The question in this section is which of 11 crystals of space group Pm-3m has a density of 3.08 g/cm³, to within 0.20 g/cm³. The density was calculated one candidate at a time with PET-MAD-S 1.6 in UPET.

For each candidate, the known mean atomic mass is shown in the table below.

<table>
<tr><th>candidate</th><th>mean atomic mass (u)</th></tr>
<tr><td>KNa3F4</td><td>23.01</td></tr>
<tr><td>ScAl3N4</td><td>22.74</td></tr>
<tr><td>Sr3CaF8</td><td>37.91</td></tr>
<tr><td>Sn4SeS3</td><td>81.25</td></tr>
<tr><td>Ba3GeSe4</td><td>100.06</td></tr>
<tr><td>SnPb3F8</td><td>74.36</td></tr>
<tr><td>V3WC4</td><td>48.09</td></tr>
<tr><td>Ca3CdF8</td><td>32.05</td></tr>
<tr><td>CdPb3S4</td><td>107.78</td></tr>
<tr><td>Zr3NbN4</td><td>52.83</td></tr>
<tr><td>Y3ScP4</td><td>54.45</td></tr>
</table>

For crystals of space group Pm-3m, earlier results suggest that a higher mean atomic mass usually goes with a higher density. This trend helped to decide which candidate to try next.

The first candidate is KNa3F4, and its density comes out as 2.66 g/cm³.

Since the result is too low, I moved to Sr3CaF8, whose mean atomic mass is higher at 37.91 u, and this gives 4.05 g/cm³.

The last two results give a linear estimate of about 27.51 u for the mean atomic mass. Among those left, Ca3CdF8 comes nearest at 32.05 u, and its result is 3.98 g/cm³.

The closest result obtained was 2.66 g/cm³, for KNa3F4. According to the trend in the results and the guiding rule, a mean atomic mass between 23.01 u and 32.05 u would be needed, but no candidate left to try had a value in that range, and so the search was brought to an end at this point.